### Finding a crystal with a given mean nearest-neighbour distance among crystals of space group I-4m2

I wanted to find which of 14 crystals of space group I-4m2 has a mean nearest-neighbour distance of 2.026 Å, within 0.030 Å, calculating the mean nearest-neighbour distance for one candidate at a time with r2SCAN in the unnamed plane-wave code.

The table below lists the mean atomic mass of each candidate, which was already known.

```
candidate,mean atomic mass (u)
La3Mo2N3O4,60
Ti2SiGeO8,27
ZrHf2TaN4,86
GaIn2As3,87
PdGe,90
ZrAsN2Cl,46
ZrHf2NbN4,75
TiWO4,49
AlGaSbP,62
Al3Ga5N8,34
HfTi2TaN4,64
SrNiCuAs2,72
NaLaTa2O7,58
TiMoN,53
```

Earlier results for crystals of space group I-4m2 link the two properties: a higher mean atomic mass mostly means a larger mean nearest-neighbour distance. I pick the candidate accordingly. My first calculation was for Ti2SiGeO8. It gave 1.726 Å. The result is below the target. Next came TiWO4, with a higher mean atomic mass of 49 u, which gave 1.952 Å. A straight line through the last two results puts the target at a mean atomic mass of about 56 u. Of the remaining candidates, NaLaTa2O7 comes nearest (58 u), and it gave 2.034 Å. That matches the target of 2.026 Å within the tolerance, so this is the crystal I was after.